Target: a density of states near the Fermi level of 0.63 states/eV per atom within 0.02 states/eV per atom, among 11 films that contain titanium. Each candidate is calculated in turn with PBEsol in the unnamed code. The table lists the mean nearest-neighbour distance of each candidate, as obtained in earlier calculations.

```
candidate          crystal structure                     film  mean nearest-neighbour distance (Å)
HfTiSiGe(010)                     Pm                   12.9 Å                                2.537
Ti2InNi2(100)               P4_2/mnm                   13.7 Å                                2.489
TiTaSi2Ge2(100)                   C2                   10.6 Å                                2.558
Zr3Hf4TiSi8(001)                   –  12 Å, Ti at the surface                                2.537
Ti3Au(111)                Cu3Au type                    7.0 Å                                2.805
Ti3Al2Mo(10-10)                P-3m1                    7.7 Å                                2.645
TiTaCN(11-20)                    R3m                    9.2 Å                                2.084
TiTaC(11-20)                    P3m1                   10.7 Å                                2.086
Ti2Ru2SO7(010)                     –   13 Å, S at the surface                                1.927
Ti2Pd(101)                    I4/mmm                   14.7 Å                                2.660
Ti3Ir3Se2O10(100)                  –  10 Å, Se at the surface                                2.016
```

The choice is guided by earlier results for films that contain titanium: where the mean nearest-neighbour distance is larger, the density of states near the Fermi level is mostly higher as well.

The first candidate is Ti3Au(111), with a density of states near the Fermi level of 1.52 states/eV per atom.

This is too high, so a crystal with a smaller mean nearest-neighbour distance comes next: Ti2Ru2SO7(010), with 1.927 Å. It gives 0.57 states/eV per atom.

By a straight line through the last two results, the target lies at a mean nearest-neighbour distance of about 1.982 Å. Ti3Ir3Se2O10(100) (2.016 Å) is nearest and yields 0.63 states/eV per atom.

The value falls inside the tolerance, so the search stops with this crystal.